Crystals of space group P-3m1: a search by maximum zone-centre phonon frequency without LO shift

We look for a crystal with a maximum zone-centre phonon frequency without LO shift of 624 cm⁻¹, allowing 20 cm⁻¹. There are 10 candidates, all crystals of space group P-3m1. The calculations use PET-OMat-S in UPET 0.3.1, one candidate at a time. Earlier calculations provide the volume per atom. The table shows it for each candidate.

| candidate | volume per atom (Å³) |
|---|---|
| PdPtTe4 | 25.8 |
| W2MoO9 | 14.2 |
| Sc5VN6 | 11.0 |
| TaV5Si2C4 | 11.0 |
| Zr4Al2CN | 17.0 |
| Ni2Ag3 | 16.4 |
| Al2Co | 13.6 |
| TiMnP2 | 14.5 |
| YCd2Si2 | 22.5 |
| In3Ag2Au3Pd4 | 17.8 |

For crystals of space group P-3m1, those with a larger volume per atom mostly have a lower maximum zone-centre phonon frequency without LO shift. This guides the choice.

The first candidate is TiMnP2. Its maximum zone-centre phonon frequency without LO shift comes out as 361 cm⁻¹. The result is below the target. We pick a crystal with a smaller volume per atom. This is Sc5VN6, at 11.0 Å³. It gives 634 cm⁻¹. This crystal matches the target. The search ends.